Calculations with PBE+D3(BJ) in GPAW determine the strain along [0001] under uniaxial stress at which the volume per atom of Mo2TeSe2S (P3m1) comes to 19.767 Å³, within 0.020 Å³. Settings other than -2.25, -1.5, -0.75 and 0 % are not available.

The first run, at 0 %, gives 20.025 Å³.

The current value is too high. It is known that stretching a crystal usually gives it more volume, so the search moves to −1.5 % and obtains 19.765 Å³.

With 19.765 Å³ at −1.5 %, the target is reached after two runs.

Exactly 19.767 Å³ lies at about −1.488 %, by interpolation between runs.